# Adjusting pressure to bring Rh (fcc) to a target lattice parameter a

For Rh (fcc) I look for the pressure that brings the lattice parameter a to 3.773 Å, give or take 0.002 Å, using PBEsol in ABINIT 10.8.3. My calculations are restricted to 0, 2.5, 5, 7.5 and 10 GPa, so the answer has to come from those runs.

I start at 0 GPa, which gives 3.782 Å. Pressure usually shortens the lattice parameters. With the current value too high, that points me to 5 GPa, and the run there gives 3.762 Å. The linear estimate from the last two runs is about 2.2 GPa. Nearest setting available: 2.5 GPa. Result: 3.772 Å. Close enough to 3.773 Å. I stop the search after three runs.